### A search through crystals that contain scandium for a given effective hole mass

The task is to pick out, among 15 crystals that contain scandium, one with an effective hole mass of 0.89 mₑ, within 0.06 mₑ. Each candidate is calculated in turn with r2SCAN in VASP.

For every candidate, the minimum direct gap is known from previous calculations, as the following table shows.

| candidate | structure | minimum direct gap (eV) |
|---|---|---|
| ScInCdO4 | R3m | 1.7 |
| ScB3N4 | P-43m | 4.0 |
| Sc3AlN4 | P-43m | 2.9 |
| Sc2Se3 | R-3c | 1.6 |
| MgSc4ZnSe8 | F-43m | 1.0 |
| Y2Sc2GaN5 | R3m | 1.6 |
| ScTlSe2 | I4/mcm | 1.6 |
| Sc7AlN8 | Fmm2 | 1.7 |
| LaLuYScO6 | R3 | 4.4 |
| Y2Sc2InN5 | R3m | 1.7 |
| ScAlIn2N4 | P2/m | 1.9 |
| ScGa2In3N6 | C2 | 1.7 |
| ScAl2BiO6 | R3 | 3.5 |
| LaSc2AlO6 | P-3m1 | 3.6 |
| Sc2Al3InN6 | P-3m1 | 2.4 |

Past results for crystals that contain scandium suggest that a larger minimum direct gap mostly comes with a larger effective hole mass. The search leans on that tendency when picking candidates. For ScGa2In3N6, the first crystal tried, the result is 0.62 mₑ. That is too low, so the next candidate should have a larger minimum direct gap: Sc2Al3InN6, with 2.4 eV. It gives 0.65 mₑ. Since the value is below the target, the search moves to a crystal with a larger minimum direct gap, namely Sc3AlN4 (2.9 eV), which gives 1.96 mₑ. The search closes here with nothing found. The results so far, read together with the rule that guided each choice, place the wanted minimum direct gap between 2.4 eV and 2.9 eV. No candidate left to try lies in that range, and the closest any result came was Sc2Al3InN6's 0.65 mₑ.